Mean nearest-neighbour distance of SiGe6Sn (P3m1) as a function of strain along [0001] under uniaxial stress

The mean nearest-neighbour distance of SiGe6Sn (P3m1) depends on the strain along [0001] under uniaxial stress. The setting at which it reaches 2.4792 Å, within 0.0020 Å, is located here by calculations with PBEsol in VASP 6.6.1. The available settings are restricted to -1.5, 0, +1.5 and +3 %, and no intermediate values can be computed.

Starting at −1.5 %, one obtains 2.4538 Å.

The next run uses 0 % and gives 2.4697 Å. This setting was chosen because the value so far was too low, and stretching a crystal usually moves its atoms apart.

According to a straight line through the last two points, the target lies at about +0.9 %. Of the available settings, +1.5 % is nearest. It yields 2.4790 Å.

This result agrees with the target of 2.4792 Å within the tolerance, and the search ends after three runs.